Among 11 crystals of space group P-3m1, we seek a minimum optical phonon frequency of 41.8 cm⁻¹, within 4.0 cm⁻¹. Each trial is one PET-OMat-S calculation in UPET 0.3.1.

Below, bulk modulus for each candidate, taken from earlier calculations.

| candidate | bulk modulus (GPa) |
|---|---|
| Lu2O3 | 157.7 |
| YTaBe2Si2 | 132.9 |
| HfTi2CN2 | 246.9 |
| ZrPdTe4 | 30.1 |
| Mn3CdTe4 | 37.3 |
| TiPdTe4 | 32.6 |
| Ta4V6SiPb | 178.4 |
| HfPdTe4 | 23.3 |
| MnCo2RuPb2 | 127.9 |
| ZrTi2WN4 | 264.4 |
| Ni3PdSi2 | 187.7 |

For crystals of space group P-3m1, earlier results show that those with a higher bulk modulus mostly have a higher minimum optical phonon frequency, so the choice follows bulk modulus.

1. First, ZrPdTe4. Its minimum optical phonon frequency comes out as 19.0 cm⁻¹.
2. The result is below the target, so we move to a higher bulk modulus and take Mn3CdTe4, at 37.3 GPa. Result: 40.5 cm⁻¹.

The search ends here: this crystal is the one sought, after two runs.